## Share of V replaced by Hf as a means of setting the formation energy of TiV3Mo8 (P-4m2)

Using VASP with r2SCAN, we determine the share of V replaced by Hf at which the formation energy of TiV3Mo8 (P-4m2) comes to 0.140 eV/atom, allowing a tolerance of 0.020 eV/atom. Runs are limited to 0, 33.3, 66.7 and 100 %, and no intermediate settings are available.

At 66.7 %, the starting point, the result is 0.005 eV/atom. As the result is too low and the direction of change is not yet known, a second calculation follows at 0 %. It yields 0.259 eV/atom. The last two results define a straight line that meets the target at about 31 %. At 33.3 %, the nearest setting available, the value is 0.141 eV/atom. The deviation from the target is now within the tolerance. In all, three runs were made.